# Finding the biaxial strain in the (0001) plane that gives AlB5N6 (R32) a set band gap

We sought the biaxial strain in the (0001) plane at which the band gap of AlB5N6 (R32) reached 3.60 eV to within 0.01 eV, using LDA calculations in VASP 6.6.1. Structural relaxation had been done separately, with PBE+D3(BJ). Runs were possible only at -2, -1, 0, +1 and +2 %.

We started at 0 %, which gave 3.67 eV. Too high, with no direction known from one run: the next run was at -2 % and gave 3.80 eV. Following a straight line through the previous two runs to about +1.1 %, we ran at the nearest setting, +1 %, and obtained 3.60 eV. This was within the tolerance, and the search ended after three runs.